Among 9 crystals that contain antimony, a crystal with a band gap of 0.40 eV, within 0.07 eV, was sought. Candidates were calculated one after another using mBJ in VASP. The crystal structures had been relaxed with PBEsol before these calculations.

Values of mean atomic mass, available in advance for all candidates, are listed here.

```
candidate              mean atomic mass (u)
NaSbO3 (R-3)                           38.5
AlBSbP (I2_12_12_1)                    47.6
CuSbS2 (R3m)                           62.4
In4Sb3P (P-43m)                       106.9
LuPdSb (half-Heusler)                 134.4
GaIn3Sb2As2 (Fmm2)                    100.9
Al2B2SbP3 (Fmm2)                       36.3
LiMg14SbO16 (P4/mmm)                   22.7
Al2SbAs (Cm)                           62.7
```

Candidates were picked using a trend seen in earlier results for crystals that contain antimony, where those with a higher mean atomic mass mostly showed a smaller band gap.

1. LuPdSb was calculated first and gave 0.19 eV.
2. The value was too low. The search moved to a lower mean atomic mass with In4Sb3P (106.9 u), which gave 0.44 eV.

The tolerance was met with this crystal, and the search ended.